### Finding the biaxial strain in the (001) plane that sets the volume per atom of HfTiO4 (P2_1)

For HfTiO4 (P2_1), the biaxial strain in the (001) plane is changed until the volume per atom is 10.77 Å³, within 0.02 Å³. All runs are done with PET-OMat-S in UPET. Only the values -1.6, -0.8, 0, +0.8 and +1.6 % can be sampled in the calculations.

The starting point is 0 %. It gives 10.81 Å³. The value so far is too high. We know that stretching a crystal usually gives it more volume. The next run therefore used -0.8 %. It gave 10.71 Å³. None of the available settings fits. The target of 10.77 Å³ lies between the results of the neighbouring settings -0.8 % and 0 %. Neither is close enough. The best is 0 %, which gives 10.81 Å³. By a straight line, the target would be reached at about -0.32 %.